The task is to find, among 9 sheets that contain tellurium, a crystal whose electron affinity lies within 0.020 eV of 4.153 eV. Candidates are calculated one after the other with r2SCAN+rVV10 in the unnamed plane-wave code.

Earlier calculations give the following band gap for each of the candidates.

```json
[
  {"candidate": "GaIn5Te6", "form": "single layer", "band gap (eV)": 1.862},
  {"candidate": "WTe2", "form": "3 layers", "band gap (eV)": 1.107},
  {"candidate": "MoTe4Br", "form": "single layer", "band gap (eV)": 1.254},
  {"candidate": "WMoTe4", "form": "single layer", "band gap (eV)": 1.172},
  {"candidate": "InTe", "form": "2 layers", "band gap (eV)": 1.336},
  {"candidate": "GeBi2Te4", "form": "2 layers", "band gap (eV)": 0.944},
  {"candidate": "ScInTe3", "form": "2 layers", "band gap (eV)": 0.817},
  {"candidate": "BiSb5Te6Se3", "form": "single layer", "band gap (eV)": 0.857},
  {"candidate": "GeSnBi4Te8", "form": "single layer", "band gap (eV)": 0.868}
]
```

Since earlier results for sheets that contain tellurium show that those with a larger band gap mostly have a smaller electron affinity, the band gap of each candidate offered a guide to where its electron affinity would lie. The first result is that of WTe2: 3.717 eV. With the value too low, a candidate with a smaller band gap follows. ScInTe3, whose band gap is 0.817 eV, gives 4.615 eV. The last two results, joined by a straight line, point to a band gap of about 0.966 eV. Running GeBi2Te4 (0.944 eV), the nearest remaining, gives 4.148 eV. This crystal is the one that was looked for, and the search ends after three runs.